**Biaxial strain in the (001) plane as a control on the density of NiPtW2 (Pmmm)**

For NiPtW2 (Pmmm), the goal is a density of 17.321 g/cm³ within 0.020 g/cm³, and the biaxial strain in the (001) plane that gives it is sought through PET-OMat-S calculations in UPET. Runs are possible at 0, +0.5, +1 and +1.5 % only, so the answer has to be one of these settings.

Starting at 0 %, the calculation gives 17.687 g/cm³. So far the result is too high, and because stretching a crystal usually lowers its density, the search moves to +0.5 %. There the calculation gives 17.564 g/cm³. According to a straight line through the two latest runs, the target should be met near +1.49 %. The nearest setting, +1.5 %, gives 17.319 g/cm³. Here the target of 17.321 g/cm³ is met within the tolerance, after three runs in total.